Searching crystals of two elements for a target band gap

This page follows a search among 10 crystals of two elements for a band gap of 2.2 eV, within 0.2 eV. Each candidate gets its own PBE+D3(BJ) calculation in GPAW. A relaxation with PBEsol provides the crystal structures for these calculations.

For each candidate we already know the mean atomic mass, as listed below.

```
candidate,mean atomic mass (u)
MgAg2 (Cmcm),80.02
Zn5Cd3 (Pmm2),83.02
SrSe (rock salt),83.30
CdTe (wurtzite),120.00
TeO2 (P4_12_12),53.20
In2O3 (Pbcn),55.53
SiO2 (P6_3/mmc),20.03
BeTe (wurtzite),68.31
AlCl3 (R-3c),33.33
Al2O3 (R-3c),20.39
```

We choose candidates using a trend from earlier results for crystals of two elements: where the mean atomic mass is higher, the band gap is mostly smaller. First comes CdTe, with a result of 0.8 eV. We need a higher result, so we take SrSe, with a lower mean atomic mass of 83.30 u. The calculation gives 2.2 eV. That makes this crystal the one we want, and we stop here.